The aim is to find, among 14 crystals that contain lead, one with an entropy at 298 K of 38 J/(K·mol of atoms), give or take 1 J/(K·mol of atoms). Candidates are calculated one by one with PET-OMAD-S in UPET.

Each candidate's mean atomic mass is already available. Here they are.

| candidate | structure | mean atomic mass (u) |
|---|---|---|
| YAuPb | half-Heusler | 164.36 |
| SnPb3 | Cu3Au type | 185.08 |
| GePbTeSe | R3m | 121.60 |
| Ca3PbTe4 | Pm-3m | 104.73 |
| SiPb2 | fluorite | 147.49 |
| CaMo2PbO8 | I-4 | 47.26 |
| SrPb | Cmcm | 147.41 |
| CaPb | P4/mmm | 123.64 |
| Ba3PbF8 | Pm-3m | 64.26 |
| Sc3PbC | Pm-3m | 70.82 |
| Sn3PbTe4 | Pm-3m | 134.22 |
| Sr3PbO | Pm-3m | 97.21 |
| MgPb2SeS2 | P-3m1 | 96.97 |
| Mg2Pb | antifluorite | 85.27 |

The choice is guided by a trend seen earlier for crystals that contain lead: those with a higher mean atomic mass tend to have a higher entropy at 298 K.

The first candidate is Sr3PbO, with an entropy at 298 K of 41 J/(K·mol of atoms). The result is above the target. Moving to a lower mean atomic mass, we try MgPb2SeS2 (96.97 u), which gives 41 J/(K·mol of atoms). That is too high, so a crystal with a lower mean atomic mass is next: Mg2Pb, whose mean atomic mass is 85.27 u. It gives 38 J/(K·mol of atoms). This crystal fits the target, and the search ends here.